**Selection of a crystal with a given shear modulus from crystals of two elements**

Among 14 crystals of two elements, one with a shear modulus of 35.0 GPa ± 2.0 GPa is to be found. revPBE calculations in GPAW 26.7.0 are made for one candidate at a time.

Values of mean nearest-neighbour distance, known for each candidate from previous calculations, are summarised in the following table.

| candidate | mean nearest-neighbour distance (Å) |
|---|---|
| GaAs (zinc blende) | 2.5146 |
| Mg2Pt (antifluorite) | 2.7393 |
| AlN (zinc blende) | 1.9195 |
| SiGe (zinc blende) | 2.4426 |
| AlSb (wurtzite) | 2.7074 |
| InAs (zinc blende) | 2.6957 |
| Si5Ge3 (P-43m) | 2.4114 |
| PbS (rock salt) | 3.0258 |
| MgTe (wurtzite) | 2.8402 |
| PbTe (rock salt) | 3.3074 |
| Si3Ge (P-4m2) | 2.4008 |
| ScSb (rock salt) | 2.9610 |
| TiCo (CsCl type) | 2.6031 |
| MgO (wurtzite) | 2.0089 |

Previous calculations on crystals of two elements mostly show a lower shear modulus for those with a larger mean nearest-neighbour distance. The search was guided accordingly.

The first candidate is AlN, for which 116.7 GPa is obtained. Since the value is too high, a larger mean nearest-neighbour distance is looked for. PbS (3.0258 Å) is chosen and gives 28.9 GPa. The linear estimate from the last two results is a mean nearest-neighbour distance of about 2.9489 Å. The remaining candidate nearest to that is ScSb, at 2.9610 Å, and it gave 34.2 GPa. This crystal matches the target of 35.0 GPa within the tolerance and is taken as the result of the search.